### Search for a specified minimum direct gap in crystals of four elements

Which of 15 crystals of four elements has a minimum direct gap of 2.31 eV, within 0.20 eV? We answer this by calculating the minimum direct gap of one candidate after another with PBEsol in GPAW. The mean atomic mass of each candidate is already known and is listed below.

```
candidate,mean atomic mass (u)
CuAgB2H8 (P3m1),16.8
SrCdBiF (P4/nmm),107.0
Al2AsPO8 (I-4),24.0
NaMgHBr2 (Pmmm),41.6
K2LiSbCl6 (Fm-3m),42.0
YScBN3 (Imm2),31.1
MgAg2SnS4 (I-4),60.9
Sc4ZnCdSe8 (C2),70.7
AlGa4InAs6 (Cm),72.5
Ba2CeZrO6 (P4/mmm),60.2
AlIn3As3P (P3m1),78.4
LaScSi2O7 (C2),32.0
Na6LiAuS4 (C2/m),39.2
BaSrCa2Sn2 (Pmn2_1),90.4
KLaTiO4 (P4/nmm),41.4
```

Earlier results for crystals of four elements show that those with a higher mean atomic mass mostly have a smaller minimum direct gap. This guides the choice of candidates. The first candidate is MgAg2SnS4, with a calculated minimum direct gap of 0.67 eV. Since the result falls short of the target, the next candidate has a lower mean atomic mass. This is LaScSi2O7 (32.0 u), which gives 4.93 eV. Drawing a straight line through the last two points gives a mean atomic mass of about 49.8 u for the target. K2LiSbCl6, with 42.0 u, is the nearest of those left and gives 3.29 eV. Since the result exceeds the target, the next candidate has a higher mean atomic mass. This is Ba2CeZrO6 (60.2 u), which gives 2.43 eV. It is the crystal that was looked for, and the search ends here.